Among 12 crystals that contain aluminium, we look for a formation energy of -0.809 eV/atom, to within 0.100 eV/atom, running MACE-MPA-0+D3(BJ) in MACE 0.3.16 for one candidate after another.

Earlier calculations give the mean nearest-neighbour distance of each candidate:

\begin{tabular}{lr}
\hline
candidate & mean nearest-neighbour distance (Å) \\
\hline
LaYAl2O6 (R32) & 1.99 \\
GaAlSb2 (R3m) & 2.66 \\
Al2PN (R3m) & 2.05 \\
Al6GaP7 (R3m) & 2.36 \\
AlGa3O6 (Cm) & 1.86 \\
AlIn3P4 (P3m1) & 2.48 \\
LaScAl2O6 (R3) & 1.97 \\
Al2InSbAs2 (Cm) & 2.51 \\
AlHO2 (Pmmn) & 1.43 \\
Al2GaInSb4 (Pmm2) & 2.67 \\
AlGa2In5Te3Se5 (Pm) & 2.62 \\
LaLuAl2O6 (I-42m) & 1.99 \\
\hline
\end{tabular}

The choice is guided by earlier results for crystals that contain aluminium: where the mean nearest-neighbour distance is larger, the formation energy is mostly higher too.

1. With AlGa3O6 as the starting point, the result is -2.376 eV/atom.
2. Too low. Turning to a larger mean nearest-neighbour distance, the next candidate is Al6GaP7 (2.36 Å), which gives -0.559 eV/atom.
3. Too high. Turning to a smaller mean nearest-neighbour distance, the next candidate is LaYAl2O6 (1.99 Å), which gives -3.557 eV/atom.
4. With the value too low, Al2PN is tried next for its larger mean nearest-neighbour distance of 2.05 Å. Result: -0.788 eV/atom.

The search ends here, after four runs: this crystal meets the target, -0.809 eV/atom.